**Screening crystals of two elements by density**

The question is which of 12 crystals of two elements has a density of 7.46 g/cm³, within 0.30 g/cm³. I calculated the density one candidate at a time with SevenNet-0 in SevenNet 0.13.0. The table below gives the known mean atomic mass of each candidate.

| candidate | structure | mean atomic mass (u) |
|---|---|---|
| YCd3 | Fm-3m | 107 |
| Ag2Cl3 | R-3c | 64 |
| Al3Mo | Cu3Au type | 44 |
| Fe2S3 | R-3c | 42 |
| YCu5 | P6/mmm | 68 |
| TiFe | CsCl type | 52 |
| Si3Ge5 | P3m1 | 56 |
| Co2W | cubic Laves | 101 |
| SiGe | P6_3/mmc | 50 |
| HfSe | WC type | 129 |
| ZrS | P4/nmm | 62 |
| CoGe | C2/m | 66 |

In earlier results for crystals of two elements, the ones with a higher mean atomic mass mostly had a higher density, which is what I used here.

For HfSe, my first candidate, the density is 10.91 g/cm³. Since the value is too high, the next choice is Co2W, whose mean atomic mass is lower at 101 u. The result is 13.72 g/cm³. That result for Co2W goes against the trend, so the mean atomic mass alone doesn't decide it. I continued from this point. Since the value is too high, the next choice is Al3Mo, whose mean atomic mass is lower at 44 u. The result is 4.78 g/cm³. A straight line through the last two results puts the target at a mean atomic mass of about 61 u. Of the candidates left, ZrS comes nearest with 62 u, and it gives 5.55 g/cm³. To bring the value up, YCu5 is chosen for its higher mean atomic mass (68 u). Result: 7.53 g/cm³. So this is the crystal I was looking for.